Screening antimony-doped crystals for a target change in volume per atom

Among 15 antimony-doped crystals, which one has a change in volume per atom of 1.44 %? The tolerance is 0.10 %. Candidates are calculated one after another with PBEsol in the unnamed plane-wave code. The distance to the site's neighbours of each candidate is known from earlier calculations. The values are listed below.

| candidate | crystal structure | defect | mean distance to neighbours (Å) |
|---|---|---|---|
| Sr5TeSe4 | I4/m | Sb-doped, cell of 40 atoms | 3.244 |
| BeCd3S4 | P-43m | Sb-doped, cell of 32 atoms | 2.405 |
| Ba2Nb5O9 | P4/mmm | Sb-doped, cell of 32 atoms | 2.266 |
| AlSiP3 | Pnma | Sb-doped, cell of 40 atoms | 2.528 |
| Y5Si3 | P6_3/mcm | Sb-doped, cell of 32 atoms | 3.232 |
| Si2GeSnC2 | Imm2 | Sb-doped, cell of 30 atoms | 2.116 |
| KZn2BBr2O3 | R32 | Sb-doped, cell of 63 atoms | 2.242 |
| Nb3Si | Pm-3n | Sb-doped, cell of 32 atoms | 2.913 |
| AlAgSeS | R3m | Sb-doped, +3% biaxial strain in the (0001) plane, cell of 28 atoms | 2.696 |
| BaRuO3 | R-3m | Sb-doped, cell of 30 atoms | 2.012 |
| Ti3WSi2Ge2 | Pm | Sb-doped, cell of 32 atoms | 2.871 |
| SnPb3Se4 | Pmn2_1 | Sb-doped, cell of 32 atoms | 2.960 |
| CuPtAsS2 | Cmc2_1 | Sb-doped, cell of 30 atoms | 2.645 |
| MgSiO3 | C2/c | Sb-doped, cell of 60 atoms | 1.987 |
| LiTa2AgO6 | R3 | Sb-doped, cell of 40 atoms | 1.997 |

Within antimony-doped crystals, the distances to the site's neighbours and changes in volume per atom from earlier results mostly move in opposite directions. A larger distance to the site's neighbours thus points to a smaller change in volume per atom. This guides which candidate is tried next.

The first candidate is Sb-doped Y5Si3. Its change in volume per atom comes out as 0.92 %. The value is below the target. The next candidate needs a smaller distance to the site's neighbours. Sb-doped SnPb3Se4 has 2.960 Å and gives -0.37 %. The result for Sb-doped SnPb3Se4 moved away from the target, against the rule of thumb. So distance to the site's neighbours is not all that counts. With the result too low, Sb-doped Ba2Nb5O9 came next because of its smaller distance to the site's neighbours (2.266 Å). It gave 3.55 %. From a linear estimate through the last two points, the target lies at a distance to the site's neighbours of about 2.640 Å. Sb-doped CuPtAsS2, at 2.645 Å, comes closest and returns 3.44 %. The value is above the target. The next candidate needs a larger distance to the site's neighbours. Sb-doped Nb3Si has 2.913 Å and gives 1.47 %. This crystal meets the requirement. The search ends after five runs.